At which biaxial strain in the (0001) plane does the volume per atom of ScInO3 (P6_3/mmc) come to 12.748 Å³, within 0.020 Å³? We answer this with PBEsol calculations in SIESTA 5.4.2. Runs are possible only at -0.75, 0, +0.75 and +1.5 %.

Run 1 at 0 % gives 12.871 Å³. It is known that stretching a crystal usually gives it more volume. With the value too high, the next setting is -0.75 %, and it gives 12.751 Å³. This is close enough to the target, and the search ends after two runs.